In this exercise, the strain along a shortest lattice vector under uniaxial stress is varied until the band gap of Bi3SbTe6 (single layer) lies within 0.005 eV of 0.792 eV. The band gap is calculated with PBEsol in GPAW. Runs can only be set up at the following settings: 0, +0.5, +1 and +2 %.

We start at +2 % and obtain 0.723 eV. Since the starting setting was an extreme one and its result came out too low, the search can only move in one direction. Trying +1 % gives 0.779 eV.

The last step went the right way but not far enough, so the next run is at +0.5 %. It gives 0.802 eV. No setting meets the tolerance. The target of 0.792 eV lies between the results for +0.5 % and +1 %, two neighbouring settings, but neither is close enough. The closer one is +0.5 %, with 0.802 eV. A straight line between the two results reaches 0.792 eV at about +0.72 %.

For reference, here are the runs just described, listed in the order in which they were done.

| strain (%) | band gap (eV) |
|---|---|
| 2 | 0.723 |
| 1 | 0.779 |
| 0.5 | 0.802 |